### Identifying one of the crystals of space group P-3m1 with a specified mean nearest-neighbour distance

Of 8 crystals of space group P-3m1, the one whose mean nearest-neighbour distance equals 2.73 Å to within 0.02 Å is to be identified. Calculations are done singly, with rev-vdW-DF2 using VASP 6.6.1. For all candidates, the mean atomic mass is available in advance. The values are as follows.

```
candidate   mean atomic mass (u)
MnH2O2                        18
Co2PtSi6                      53
Sc2Ge2S5                      44
Sc2Ge2O5                      35
In2GeBi2S7                    79
TiReTe4                      124
GeSnTe4                      117
Sc2Ge2Se5                     70
```

Previous results for crystals of space group P-3m1 point to a common tendency, namely that a higher mean atomic mass mostly accompanies a larger mean nearest-neighbour distance. This informs the choice.

First, MnH2O2 was calculated, giving 1.22 Å.

Too low. Following the rule of thumb, TiReTe4 was chosen next for its higher mean atomic mass of 124 u, and it gave 2.74 Å.

The result matches the target of 2.73 Å, so this is the crystal that was looked for. The search took two runs.